Task: among 8 crystals that contain cobalt, find one with a density of states near the Fermi level of 0.5 states/eV per atom, within 0.1 states/eV per atom. Each candidate is calculated in turn with TPSS in Quantum ESPRESSO. All structures had been relaxed with r2SCAN first. That is a different method from the one used here.

The mean atomic mass of each candidate is already known:

\begin{tabular}{lrr}
\hline
candidate & structure & mean atomic mass (u) \\
\hline
MnCo & WC type & 56.94 \\
TiCo3Ru3Mo & P4mm & 77.98 \\
ScCo3B2 & P6/mmm & 40.56 \\
TaCo3 & Cu3Au type & 89.44 \\
Mg2Co3Ni3C2 & Pmmm & 42.55 \\
TiTaCo2Ru2 & Imm2 & 91.47 \\
Co2NiSi6 & P-3m1 & 38.34 \\
Mg2Co3Ni3C2 & P4mm & 42.55 \\
\hline
\end{tabular}

Earlier results for crystals that contain cobalt help here. In these, the density of states near the Fermi level is mostly higher when the mean atomic mass is higher. We begin with MnCo and get 1.3 states/eV per atom. Too high. Next is ScCo3B2, whose mean atomic mass is lower (40.56 u). The result is 0.5 states/eV per atom. This crystal fits. The search stops here.